Finding the pressure that gives Cd4Te3Se (R3m) a chosen band gap

The band gap of Cd4Te3Se (R3m) is to be brought to 0.51 eV, within 0.01 eV, by a suitable choice of pressure. The calculations use RPBE in VASP. All structures used here had first been relaxed with PBE. The choice is limited to 0, 2, 4 and 6 GPa, since these are the only settings at which runs can be made.

The first run, at 0 GPa, gives 0.44 eV.

The search began at the edge of the available settings, where the result came out too low. This leaves one direction open, and the run with 2 GPa gives 0.52 eV. This is close enough to the target to fall within the tolerance, and the search finishes with two runs.